Goal: find the biaxial strain in the (100) plane that gives GaAlN2 (Pmn2_1) a band gap of 4.282 eV, to within 0.050 eV. Method: PBE0@PBE in GPAW. Before these calculations, the structures had been relaxed with PBEsol. Only -3, -1.5, 0, +1.5 and +3 % can be used as settings.

At 0 %, the first run gives 4.943 eV. The value is too high. We do not yet know the direction, so we try +3 %. This gives 4.303 eV. The tolerance is met, and no further run is needed.